## Biaxial strain in the (010) plane as a control on the mean nearest-neighbour distance of W3MoSe8 (Imm2)

This section traces a search for the biaxial strain in the (010) plane at which the mean nearest-neighbour distance of W3MoSe8 (Imm2) equals 2.5099 Å, within 0.0010 Å, based on PET-MAD-S 1.6+D3(BJ) calculations performed in UPET 0.3.1. It should be kept in mind that the calculations were restricted to -2, -1, 0, +1 and +2 %.

We begin at 0 %, where the calculation yields 2.5244 Å. The current value is too high, and the physics offers a clear guide here: stretching a crystal usually moves its atoms apart. Following this, the search turns to -2 %, where the value is 2.5104 Å. That result is close enough to the target, so no further runs are needed. In total the search took two runs.